Searching films that contain tellurium for a target ionisation energy

This part of the data set looks for a crystal among 9 films that contain tellurium whose ionisation energy is 4.96 eV, to within 0.05 eV. Candidates are calculated one after the other with LDA in VASP 6.6.1. The crystal structures used here had already been relaxed with HSE06 before these calculations were run.

For each candidate, the band gap is already available from earlier calculations and is collected in the table that follows.

```
candidate         crystal structure    film  band gap (eV)
GaBiTeO6(11-20)                P312  10.4 Å          2.202
Zn4BeTe2Se3(100)               Imm2   6.1 Å          1.416
Ag2SnTe2Se(010)              Cmc2_1  13.4 Å          0.284
SnPb4TeSe4(010)                 R3m   8.7 Å          0.855
MgTe(11-20)               NiAs type   6.3 Å          0.859
Pb2TeSe(010)                   C2/m  11.1 Å          0.191
TeO2(100)                  P4_12_12   7.3 Å          3.038
Sr5TeSe4(001)                  I4/m  12.6 Å          2.005
Pb5Te3Se2(11-20)               R-3m   8.9 Å          0.897
```

For films that contain tellurium, earlier results show that the band gap and the ionisation energy mostly rise together, with a larger band gap usually meaning a higher ionisation energy. This pattern guided which candidates were tried.

Calculating Zn4BeTe2Se3(100) first yields an ionisation energy of 5.52 eV. Being above the target, this calls for a smaller band gap. The next candidate is therefore SnPb4TeSe4(010), whose band gap of 0.855 eV leads to 4.77 eV. A linear estimate from the last two results suggests a band gap of about 0.997 eV. Among the crystals not yet calculated, Pb5Te3Se2(11-20) is the closest, at 0.897 eV, and its result is 4.98 eV. The calculation for Pb5Te3Se2(11-20) gives 4.98 eV, which meets the target, so the search ends here after three runs.